The aim is to find the share of O replaced by Si at which the distance to the site's neighbours of La2O3 (P-3m1) reaches 2.8222 Å, within 0.0400 Å. This is determined by calculations with SevenNet-l3i5 in SevenNet. Runs can be performed at 0, 5.56, 11.11 and 16.67 %, and at no other setting.

A first calculation at 5.56 % gives 2.9565 Å. This is above the target, and a single run does not show which way to go, so a second run is made at 0 %. It gives 2.7405 Å. Neither 0 % nor 5.56 % gives a result within the tolerance of the target value, although the target of 2.8222 Å lies between their results and no setting lies between them. The best available result is 2.7405 Å, at 0 %. By linear interpolation, the target would be reached near 2.1 %.